## Which of the crystals that contain scandium comes closest to a target band gap?

Calculations with PBE in VASP, one candidate at a time, are used to find which of 11 crystals that contain scandium has a band gap of 2.758 eV, within 0.100 eV.

The table below lists the mean nearest-neighbour distance for each candidate, taken from earlier calculations.

| candidate | mean nearest-neighbour distance (Å) |
|---|---|
| Y2ScAlN4 (I4/mmm) | 2.2766 |
| Cs2NaScF6 (P4/mmm) | 2.2949 |
| ScAg2Au (Heusler) | 2.8873 |
| Li4Sc2TaNbS8 (C2/m) | 2.5391 |
| ScN (WC type) | 2.2867 |
| ScNb2AlO8 (Cm) | 1.9080 |
| ScNbVMo (Pm) | 2.7110 |
| Sc3TaO7 (Cmmm) | 2.0362 |
| MgSc2PbO6 (P-6m2) | 2.0587 |
| Sc2Ga2SiO8 (C2/m) | 1.8600 |
| ScAs (zinc blende) | 2.6504 |

We can be guided by a trend seen before in crystals that contain scandium: those with a larger mean nearest-neighbour distance mostly have a smaller band gap.

Our first choice is Sc2Ga2SiO8, which gives 3.002 eV. This is too high, so we turn to a crystal with a larger mean nearest-neighbour distance: Sc3TaO7, with 2.0362 Å. It gives 2.688 eV. We have found the crystal we were looking for, which ends the search.